This page records a search among 8 crystals of three elements for a shear modulus of 115.6 GPa (tolerance 4.0 GPa). Calculations were done one by one with revTPSS in VASP 6.6.1. For each candidate, the mean nearest-neighbour distance from earlier calculations is as follows.

| candidate | mean nearest-neighbour distance (Å) |
|---|---|
| HfPbO3 | 2.2343 |
| BaTiO3 | 2.1743 |
| CsCaBr3 | 3.1037 |
| CsPbBr3 | 3.2241 |
| PbZrO3 | 2.2562 |
| PbTiO3 | 2.1385 |
| SrTiO3 | 2.1276 |
| CaTiO3 | 2.0996 |

Among crystals of three elements, a larger mean nearest-neighbour distance has mostly gone with a lower shear modulus in earlier results, so I let that guide which candidate to try.

I began with CsPbBr3 and got 8.6 GPa.

Too low. I moved to SrTiO3, whose mean nearest-neighbour distance is smaller at 2.1276 Å, and got 117.2 GPa.

This is the crystal I was looking for, so the search ends here.